Aim: find the biaxial strain in the (010) plane at which FeCoNiPt (Pmmm) has a volume per atom of 12.32 Å³, within 0.02 Å³. The runs use PET-OMat-S in UPET. Worth bearing in mind that runs are limited to -2.4, -1.2, 0, +1.2 and +2.4 %.

The first run, at 0 %, gives 12.39 Å³.

-1.2 % was chosen next because stretching a crystal usually gives it more volume and the last value was too high. It comes out at 12.27 Å³. Search ends without a match. The target of 12.32 Å³ falls between the results for -1.2 % and 0 %, adjacent settings, and both miss by more than the tolerance. Best available: -1.2 %, giving 12.27 Å³. Linear interpolation puts the target at roughly -0.7 %.